The question now is at which biaxial strain in the (0001) plane the volume per atom of ZrHf2Se5S (P3m1) reaches 24.43 Å³, to within 0.03 Å³. I answer it with PBE+D3(BJ) calculations in GPAW. Runs are possible at 0, +0.5, +1 and +1.5 %, and at no other settings.

Starting at 0 %, I find 23.84 Å³. Since the value is too low and stretching a crystal usually gives it more volume, I shift to +0.5 %. The result there is 24.04 Å³. A linear estimate based on the last two runs points to about +1.48 %. At +1.5 %, the nearest available setting, the result is 24.42 Å³. This is near enough to 24.43 Å³, and the search is finished.